Our goal is a band gap of 5.252 eV, within 0.060 eV, among 10 crystals of space group R3m. We compute the band gap of one candidate after another with PBE+D3(BJ) in Quantum ESPRESSO 7.5. All structures here are relaxed beforehand with PBE. Below we list the mean atomic mass of the candidates, known beforehand.

| candidate | mean atomic mass (u) |
|---|---|
| Hg7Se5S2 | 133 |
| Al2AsP | 40 |
| RbClO3 | 34 |
| In5SbAs2P2 | 91 |
| Ga5SbAs2P2 | 68 |
| Al5SbAs2P2 | 47 |
| AuSbTe2 | 143 |
| InGaZnO4 | 45 |
| Cd7Se5S2 | 89 |
| Zn7Se5S2 | 65 |

Earlier results on crystals of space group R3m point to a trend: where the mean atomic mass is higher, the band gap is mostly smaller. This trend guides the choice. Our first choice, Al2AsP, yields 1.409 eV. That is too low, so we turn to a crystal with a lower mean atomic mass: RbClO3, with 34 u. It gives 5.277 eV. This crystal meets the requirement, and we end the search.